This exercise looks for a minimum direct gap of 3.075 eV, within 0.100 eV, among 16 crystals that contain cadmium. Candidates are run one after the other with r2SCAN in VASP 6.6.1. The geometries used here come from earlier relaxations with PBEsol. The mean atomic mass of every candidate is already known and is listed below.

| candidate | mean atomic mass (u) |
|---|---|
| CdAs2O6 (P-31m) | 39.81 |
| SrCdSn2O6 (R3) | 53.34 |
| CaCd2As2 (P-3m1) | 82.95 |
| Mg4ZnCdO6 (P2/m) | 30.92 |
| MgCd4Te3Se2 (Imm2) | 101.47 |
| CdGeH2O4 (Pm) | 31.38 |
| Zn2Ga2CdO6 (R3m) | 43.51 |
| CdAgPO4 (Cmcm) | 45.04 |
| HgCdTe2 (P-4m2) | 142.05 |
| MgCd3HgS5 (R3m) | 72.24 |
| MgZnCd2Te4 (P3m1) | 103.11 |
| ZnAl4CdO8 (F-43m) | 29.55 |
| Cd3SeS2 (P2/m) | 80.05 |
| Cd3Pb2SeS4 (Imm2) | 95.88 |
| Cd3TeSe2 (Cmc2_1) | 103.80 |
| Mg5Cd2O7 (C2/m) | 32.74 |

The search is guided by earlier results for crystals that contain cadmium: where the mean atomic mass is higher, the minimum direct gap is mostly smaller.

Starting with Cd3SeS2, we get 0.520 eV. The result falls short of the target. We pick a crystal with a lower mean atomic mass, ZnAl4CdO8 at 29.55 u, and obtain 3.901 eV. Drawing a straight line through the last two results gives a mean atomic mass of about 41.89 u for the target. Next, then, is Zn2Ga2CdO6 (43.51 u), with 0.704 eV. The last two results, joined by a straight line, point to a mean atomic mass near 33.16 u. Running Mg5Cd2O7, whose mean atomic mass of 32.74 u is the nearest among those left, gives 3.125 eV. The result matches the target of 3.075 eV, so this is the crystal sought. The search ends after four runs.